We look for a crystal among 10 single layers whose electron affinity is 4.28 eV, to within 0.10 eV. Candidates are calculated one by one with PBE in GPAW. Earlier calculations give the band gap for every candidate, as shown in the following table.

```
candidate   band gap (eV)
Sc2Se2S              1.32
GaI3                 1.42
Hf3Te2SeS3           0.29
ZrHf3SeS7            1.05
LuBiI6               3.01
AuI                  2.15
CuAuO4F2             1.11
SiC                  2.53
Bi2Sb2SeS5           0.77
Ga2S3                0.57
```

We rely on a trend seen in earlier results for single layers. Those with a larger band gap mostly have a smaller electron affinity.

The first candidate is SiC, whose electron affinity comes out at 2.51 eV. Since the value falls short of the target, CuAuO4F2 was taken next because of its smaller band gap of 1.11 eV. The result is 5.88 eV. Since the result exceeds the target, the next choice is AuI, whose band gap of 2.15 eV is larger. It yields 2.92 eV. A linear estimate from the last two results points to a band gap of about 1.67 eV. The closest candidate left is GaI3, at 1.42 eV. It gives 4.78 eV. The search ends here without a match. Judging by the results so far and the rule that guided the search, the crystal we are looking for should have a band gap between 1.42 eV and 2.15 eV, but none of the candidates not yet computed falls in that range. The closest result came from GaI3, at 4.78 eV.